We have 15 crystals of space group Cmc2_1 and want one whose band gap is 5.31 eV, give or take 0.20 eV. The band gap is calculated with PBE0@PBE in GPAW 26.7.0, one candidate at a time. The crystal structures were relaxed beforehand with PBEsol.

Below is the mean atomic mass for every candidate, known before the search starts.

```
candidate   mean atomic mass (u)
GeSnSe2                    87.32
GeSnS2                     63.86
Y3GaO6                     43.24
Ba2InSbSe5                100.68
Na2SiO3                    20.34
Al3P2N                     26.15
Ba2PbP2                   108.76
Cs2S3                      72.40
Cs2Se3                    100.55
SiSn2C3                    50.26
Al2GaN3                    27.62
Si2P2O                     26.82
TaNb2N5                    54.60
Cs2Te3                    129.72
Cd3TeS2                    88.16
```

We lean on earlier results for crystals of space group Cmc2_1, in which a higher mean atomic mass mostly goes together with a smaller band gap. First up is Na2SiO3, with a band gap of 6.45 eV. That is too high, so we moved to a crystal with a higher mean atomic mass: SiSn2C3, at 50.26 u. It gives 3.86 eV. Going by a linear estimate from the last two results, the target lies at a mean atomic mass of about 33.51 u. The best match left is Al2GaN3 at 27.62 u, giving 5.42 eV. With that, we have found the crystal we wanted, and no further candidates need checking.